This search looks for the thickness of a film with (010) faces that gives VW (Cmmm) a density of states near the Fermi level of 0.90 states/eV per atom. The tolerance is 0.01 states/eV per atom. Each run uses PBE in FLEUR. The structures used here come from an earlier relaxation with PBEsol. The search is limited to 4.4, 6.6, 8.8 and 11 Å. Runs cannot be made at any other setting.

A first calculation at 4.4 Å gives 1.40 states/eV per atom. No setting lies past the one used first. That first value was too high. The search can therefore move in one direction only. It moves to 8.8 Å, which gives 0.89 states/eV per atom. The result meets the target of 0.90 states/eV per atom within the tolerance. The search stops after two runs.